# Searching point defects in crystals that contain yttrium for a chosen defect formation energy

This search goes through 12 point defects in crystals that contain yttrium to find one with a defect formation energy of 3.73 eV, within 0.20 eV. The defect formation energy is calculated with MACE-MPA-0 in MACE, one candidate at a time.

Here is the maximum shift of a host atom of every candidate, taken from earlier calculations:

| candidate | crystal structure | defect | max. shift of a host atom (Å) |
|---|---|---|---|
| YNi2Ge2 | I4/mmm | H interstitial, cell of 26 atoms | 0.16 |
| YSc | WC type | Y-on-Sc antisite, −2.4% biaxial strain in the (0001) plane, cell of 36 atoms | 0.05 |
| YB6 | Pm-3m | B vacancy, cell of 27 atoms | 0.10 |
| Y2Sc3N5 | C2/m | N vacancy (site 3 of 3), cell of 29 atoms | 0.18 |
| Y2TeSe | R-3m | Se vacancy, cell of 27 atoms | 0.15 |
| LaYO3 | C2/m | O vacancy (site 1 of 3), cell of 29 atoms | 0.22 |
| Y3Al2InN6 | P31m | N vacancy (next to 1 In and 3 Y), cell of 35 atoms | 0.27 |
| YMg2 | P6_3/mmc | Mg vacancy (site 1 of 2), cell of 35 atoms | 0.09 |
| LaYH2O4 | Pm | O vacancy (site 1 of 4), cell of 31 atoms | 0.25 |
| YScAlN3 | C2/m | Al-on-Sc antisite (site 2 of 2), cell of 36 atoms | 0.07 |
| YNbO4 | P2/c | Nb vacancy, cell of 23 atoms | 0.36 |
| LuYCo4 | F-43m | Co vacancy, cell of 23 atoms | 0.10 |

What do earlier results for point defects in crystals that contain yttrium tell us? Mostly, a larger maximum shift of a host atom goes together with a higher defect formation energy, and we will let this guide the choice. Starting with the Y-on-Sc antisite in YSc, the calculation yields 0.14 eV. Because the result is too low, we choose the B vacancy in YB6, whose maximum shift of a host atom of 0.10 Å is larger. Its result is 1.90 eV. A straight line through the last two results puts the target at a maximum shift of a host atom of about 0.15 Å. Among the crystals left, the Se vacancy in Y2TeSe comes nearest (0.15 Å), and it gives 3.84 eV. This crystal matches the target, which ends the search after three runs.